For Ta6O13 (C2/m), we look for the biaxial strain in the (001) plane that brings the mean nearest-neighbour distance to 1.9221 Å, to within 0.0010 Å, using PBEsol calculations in CP2K. For this, the options are 0, +0.8, +1.6 and +2.4 %, with nothing outside that list.

We start at 0 %, which gives 1.9136 Å. The value so far is too low. Since stretching a crystal usually moves its atoms apart, the next run uses +0.8 %, which gives 1.9217 Å. Close enough to 1.9221 Å, so no further runs are needed.